Screening crystals of space group Pmmm for a crystal with a given minimum direct gap

We screen 9 crystals of space group Pmmm for a minimum direct gap of 1.495 eV, allowing 0.050 eV, with sequential PBE calculations in SIESTA. The following table collects the formation energy of each candidate as obtained in earlier calculations.

| candidate | formation energy (eV/atom) |
|---|---|
| HfSi2SnO8 | -2.35 |
| Ba2Hf2SO5 | -3.07 |
| Sc3AlN4 | -1.88 |
| Sc3GaN4 | -1.61 |
| W3MoO12 | -2.15 |
| SiGeSn2O8 | -1.61 |
| Zr2SiGeO8 | -2.56 |
| CsNaCd8P6 | -0.16 |
| SiGe2SnO8 | -1.72 |

The choice of candidates follows a trend seen in earlier results for crystals of space group Pmmm. In these, a higher formation energy usually comes with a smaller minimum direct gap.

The first candidate is W3MoO12, whose minimum direct gap comes out at 0.269 eV. The result lies below the target, which points to Zr2SiGeO8 with its lower formation energy of -2.56 eV/atom. It yields 1.154 eV. A lower formation energy should raise the result, so we calculate Ba2Hf2SO5, with -3.07 eV/atom, and find 2.348 eV. After three runs, we close the search without a suitable crystal. To meet the target of 1.495 eV, the crystal needs a formation energy between -3.07 eV/atom and -2.56 eV/atom according to the data and the search rule. No remaining candidate falls in this interval, and Zr2SiGeO8 comes closest at 1.154 eV.